# Targeting a specified mean nearest-neighbour distance in SiC (P6_3mc) through control of biaxial strain in the (0001) plane

The question addressed is which biaxial strain in the (0001) plane brings the mean nearest-neighbour distance of SiC (P6_3mc) to 1.833 Å, within 0.001 Å. Answers are obtained from Tersoff calculations carried out in LAMMPS. Calculations are available only at the following settings: -2, -1, 0, +1 and +2 %.

A first calculation is made at 0 % and returns 1.853 Å. So far the value is too high. It is known that stretching a crystal usually moves its atoms apart. The search therefore moves to −1 %, and the result is 1.840 Å. According to a linear estimate based on the last two runs, the target should be met at about −1.5 %. At −2 %, the nearest setting that can be used, the result is 1.833 Å. With this result inside the tolerance, the search is complete after three runs.

The complete set of runs, arranged in the order in which they were made, is given in the table below.

```json
[
  {"strain (%)": 0, "mean nearest-neighbour distance (Å)": 1.853},
  {"strain (%)": -1, "mean nearest-neighbour distance (Å)": 1.840},
  {"strain (%)": -2, "mean nearest-neighbour distance (Å)": 1.833}
]
```